The elastic constant C44 of crystals of two elements: looking for a target value

The question in this section is which of 11 crystals of two elements has an elastic constant C44 of 54.8 GPa, to within 1.0 GPa. The elastic constant C44 was calculated one candidate at a time with r2SCAN in the unnamed code. For each of the candidates, the volume per atom is known from previous calculations. These values are given below.

```
candidate    structure  volume per atom (Å³)
InBi       zinc blende                  38.6
CeO2          fluorite                  13.4
CoGe2         fluorite                  14.6
InAs       zinc blende                  28.5
LaS          rock salt                  25.5
PtAs         NiAs type                  17.8
HgS          rock salt                  21.0
PtBi         NiAs type                  23.0
CdS        zinc blende                  25.4
ZnS          rock salt                  16.2
InAu         NiAs type                  22.3
```

For crystals of two elements, earlier results suggest that a larger volume per atom usually goes with a lower elastic constant C44. This trend helped to decide which candidate to try next. The search started with CdS, giving an elastic constant C44 of 25.8 GPa. Since the result is too low, I moved to CoGe2, whose volume per atom is smaller at 14.6 Å³, and this gives 42.1 GPa. As this is too low, a crystal with a smaller volume per atom was needed, and CeO2, at 13.4 Å³, gives 55.2 GPa. This lies close enough to the target of 54.8 GPa, so the search ended with this crystal after three runs.